The question is at which share of Sn replaced by Ge the volume per atom of SiSn (rock salt) reaches 21.782 Å³, within 0.200 Å³. I answered it with PBEsol calculations in the unnamed code. At the moment the only settings I can compute are 0, 25, 50, 75 and 100 %.

The first run, at 75 %, gives 18.561 Å³. The result falls short of the target. One run can't tell me which way to move, so I tried 100 % as well. It came out at 17.334 Å³. From the last two runs, a linear estimate gives about 9 %. The closest available choice is 0 %. The result there is 21.690 Å³. That result meets the target within the tolerance. No further runs are needed.